## Tuning the onset of strong absorption of Sn2O3 (R-3) by share of Sn replaced by Ge

This search determines the share of Sn replaced by Ge that brings the onset of strong absorption of Sn2O3 (R-3) to 3.192 eV, within 0.030 eV. Calculations use r2SCAN+rVV10 and are performed in VASP. Runs are available only at the following settings: 0, 25, 50, 75 and 100 %.

First run: setting 25 %, result 3.322 eV. This is above the target. One run does not show in which direction to move, so a second run is made at 50 %. It gives 3.392 eV. The opposite direction is required. At 0 %, the value is 3.194 eV. This meets the target: at 0 % the value is 3.194 eV. The search used three runs.